## A search over the biaxial strain in the (0001) plane for a desired maximum atomic spin moment in FeCuSe2 (P3m1)

The question considered here is which biaxial strain in the (0001) plane brings the maximum atomic spin moment of FeCuSe2 (P3m1) to 2.953 μB, to within 0.007 μB. It is answered by calculations in GPAW 26.7.0 with LDA. Prior to these calculations, the crystal structures were relaxed with PBE. Runs were possible at -1.5, -0.75, 0, +0.75 and +1.5 % only, and the discussion below is confined to these settings.

At 0 %, the initial calculation yields a value of 2.986 μB.
The result is too high. Since one run alone does not indicate the direction in which to proceed, a further calculation follows at -1.5 %, which yields 2.911 μB.
Drawing a straight line through the two most recent results, the target would be met at approximately -0.66 %. The calculation is therefore made at -0.75 %, the nearest available setting, and gives 2.950 μB.
As this value is within the tolerance of the target, the search is concluded, having required three runs in total.

The entries below correspond to the runs just described and are given in the order of execution.

| strain (%) | max. spin moment of an atom (μB) |
|---|---|
| 0 | 2.986 |
| -1.5 | 2.911 |
| -0.75 | 2.950 |